## Searching among crystals that contain niobium for a target formation energy

The task is to find, among 10 crystals that contain niobium, a crystal whose formation energy is -0.9895 eV/atom, within 0.0900 eV/atom. Each candidate is calculated in turn with PBEsol as implemented in Quantum ESPRESSO.

The mean atomic mass of each candidate is already known and is listed below.

```
candidate       structure  mean atomic mass (u)
NbReW                Cmme                 154.3
TiTa2NbC4              Cm                  68.8
Nb2SiAs          P6_3/mmc                  72.2
Zr2Nb3SiCN3            Cm                  54.3
TaNbO5             Pmc2_1                  50.6
Nb4VC2N3               Cm                  48.9
NbRhPb       half-Heusler                 134.3
NbW2Mo2              Fmm2                 130.5
ZrTi2NbSi4           Pmmm                  49.0
NbInO4               P2/c                  45.3
```

For crystals that contain niobium, earlier results indicate that the formation energy is mostly higher when the mean atomic mass is higher. The search makes use of this.

1. We start with TiTa2NbC4, which gives -0.7706 eV/atom.
2. With the result above the target, we continue with Zr2Nb3SiCN3, whose mean atomic mass is lower at 54.3 u. It gives -0.9671 eV/atom.

This crystal is therefore the one that was sought, and the search ends after two runs.